To pin down the biaxial strain in its plane at which ZnSnSe2 (single layer) had a mean nearest-neighbour distance of 2.592 Å, within 0.002 Å, a series of PET-MAD-S 1.6 runs was made in UPET. Only a fixed set of settings was available for the simulations: 0, +1.2, +2.4 and +3.6 %.

At 0 %, the starting point, the result was 2.546 Å. With the current value too low, the search drew on a basic fact: stretching a crystal usually moves its atoms apart. Following it, the next run was made at +2.4 % and gave 2.576 Å.

According to a linear estimate from the last two points, the target lay at about +3.7 %. The run at +3.6 %, the nearest setting, gave 2.592 Å. That was close enough to 2.592 Å, and the search ended after three runs.

The following table gathers the runs described so far, from first to last.

\begin{tabular}{lr}
\hline
strain (\%) & mean nearest-neighbour distance (Å) \\
\hline
0 & 2.546 \\
2.4 & 2.576 \\
3.6 & 2.592 \\
\hline
\end{tabular}